# Share of P replaced by As as a route to a target volume per atom in B2PN (P3m1)

For B2PN (P3m1), the aim is a volume per atom of 9.2 Å³, within 0.1 Å³, and the share of P replaced by As needed for it is sought through calculations with PET-OMat-S in UPET 0.3.1. Runs could be performed at 0, 33.3, 66.7 and 100 % and at no other settings.

To begin with, a run at 66.7 % gives 9.5 Å³. The value exceeds the target, and with only one run the direction is unknown. A second run at 33.3 % gives 9.1 Å³. Since this is within the tolerance of the target value, the search was complete after two runs. Between the runs, interpolation gives about 41.6 % as the point where 9.2 Å³ is reached exactly.